We look for the biaxial strain in the (010) plane that brings the density of Al2CuIr (Cmme) to 9.40 g/cm³, allowing a deviation of 0.02 g/cm³. Each run uses PBEsol in VASP. We are restricted to runs at -1.2, 0, +1.2 and +2.4 %.

Starting at 0 %, we obtain 9.70 g/cm³.
It is known that stretching a crystal usually lowers its density. Since the value so far is too high, this points the search toward +1.2 %, and that setting gives 9.54 g/cm³.
The linear estimate from the last two runs is about +2.2 %. The closest setting we can use is +2.4 %, and there the result is 9.39 g/cm³.
Since this value lies within the tolerance, no further run is needed.